The aim is to find, among 14 crystals of space group Pnma that contain oxygen, one with a minimum direct gap of 4.80 eV to within 0.10 eV. I compute the minimum direct gap for one candidate at a time using PBEsol in SIESTA. The structures used here had been relaxed beforehand with r2SCAN, a different method. The mean atomic mass is already known for every candidate and is listed below.

```
candidate  mean atomic mass (u)
Na3PO4                     20.5
LiTaO3                     47.2
LaInO3                     60.3
YTa3O9                     59.7
LuTa3O9                    66.3
Mg2SiO4                    20.1
AlGaO3                     28.9
Li3VO4                     17.0
NaTaO3                     50.4
LaTa3O9                    63.5
YGaO3                      41.3
ScTa3O9                    56.3
Li3PO4                     14.5
KTaO3                      53.6
```

For crystals of space group Pnma that contain oxygen, earlier results indicate that the minimum direct gap is mostly smaller where the mean atomic mass is higher. This guides my choice.

LuTa3O9 is calculated first and gives 2.68 eV. The result falls short of the target. I therefore choose AlGaO3, whose mean atomic mass is lower at 28.9 u, and obtain 2.68 eV. With the result below the target, I move to Li3PO4, whose mean atomic mass of 14.5 u is lower. The calculation gives 5.89 eV. Drawing a straight line through the two most recent results, I place the target at a mean atomic mass of about 19.4 u. Among those left, Mg2SiO4 (20.1 u) lies nearest and gives 4.79 eV. The value agrees with 4.80 eV within the tolerance, so this crystal is the answer to the search.